How the biaxial strain in the (100) plane controls the band gap of ZrHfS4 (P2/m)

The question is this. At which biaxial strain in the (100) plane does the band gap of ZrHfS4 (P2/m) reach 2.426 eV, within 0.020 eV? Calculations with PBE0@PBE in GPAW will answer it. The crystal structures had been relaxed beforehand with PBE+D3(BJ). Runs are possible at -2, -1, 0, +1 and +2 %, and at no other setting.

A first calculation at 0 % yields 2.277 eV.

The result lies too low. A single run cannot tell us the direction. A second run at +2 % gives 2.418 eV.

This lies within the tolerance of the target, so the search ends.